# A worked search through films that contain tellurium for a given ionisation energy

Among 9 films that contain tellurium, the one with an ionisation energy of 4.96 eV is to be found, to within 0.03 eV. The candidates are calculated one at a time in Quantum ESPRESSO with WC. For the relaxation of the crystal structures, which was done before these calculations, PBE had been used.

From earlier calculations, the band gap is already available for every candidate. These values are shown below.

```
candidate          crystal structure                    film  band gap (eV)
Bi2Sb2Te3Se3(010)                 Cm                   8.4 Å          1.077
MgTe(10-10)                 wurtzite                  16.0 Å          2.306
Cd2HgTe3(100)                  I-4m2                   7.1 Å          1.100
Al2TeC(11-20)                      –  7 Å, Te at the surface          0.781
PtTe2(10-10)               CdI2 type                   3.5 Å          0.409
CdPbTeSe(11-20)                  R3m                   4.4 Å          1.968
SnPbTeS(010)                      Cm                   4.4 Å          1.265
Al4TeSeC2(11-20)                   –  7 Å, Se at the surface          0.900
MgCd2Te3(11-20)                 P3m1                   9.3 Å          1.663
```

Among films that contain tellurium, a larger band gap has mostly been found together with a higher ionisation energy in earlier results. The search is guided by this rule.

First, Bi2Sb2Te3Se3(010) is calculated, and a value of 5.22 eV is found.

The value is too high. The next candidate is therefore Al2TeC(11-20), whose band gap of 0.781 eV is smaller, and 4.72 eV is found for it.

From the last two results, a straight line suggests a band gap of about 0.923 eV. The candidate closest to this is Al4TeSeC2(11-20), with 0.900 eV, and a value of 4.97 eV is found.

The target, 4.96 eV, is met within the tolerance, so the search ends with this crystal after three runs.